The task is to find the pressure at which TaC (rock salt) has a Drude plasma energy of 8.540 eV, to within 0.010 eV. The answer is sought through PBEsol calculations in the unnamed plane-wave code. Calculations are available at the following settings only: 0, 4, 8, 12 and 16 GPa.

The initial run is made at 12 GPa and gives 8.475 eV. Since the result is too low and its trend with the setting is not yet known, a further run follows at 16 GPa, with 8.533 eV. The result meets the target within the tolerance, and the search stops here, after two runs.